# Target mean nearest-neighbour distance of TiPbS3 (cubic perovskite): scan over pressure

The question was at which pressure the mean nearest-neighbour distance of TiPbS3 (cubic perovskite) would come to 2.58 Å, with a tolerance of 0.01 Å. Calculations with r2SCAN in VASP 6.6.1 were used to answer it. Runs were limited to 0, 1.5, 3 and 6 GPa, and the answer was sought among these settings only.

Starting at 1.5 GPa, the calculation returned 2.56 Å. The next setting followed from physics: pressure usually brings the atoms closer together. As the value was too low, we ran 0 GPa, which gave 2.58 Å. This met the requirement, and no further runs were made.